**Adjustment of biaxial strain in the (100) plane to reach a set volume per atom for CdBiS2Cl (Pnma)**

The question was at which biaxial strain in the (100) plane the volume per atom of CdBiS2Cl (Pnma) would be 22.713 Å³, with a tolerance of 0.030 Å³. It was answered by runs with PBEsol in VASP. Only the settings -3, -2, -1 and 0 % were open to calculation.

The run at 0 % came first and gave 23.234 Å³. The result up to this point was too high. Because stretching a crystal usually gives it more volume, the setting was changed to −2 %. This gave 22.860 Å³. From the last two runs, a linear estimate placed the target at roughly −2.8 %. The nearest setting available was −3 %, which gave 22.709 Å³. This was within the tolerance, and the search ended.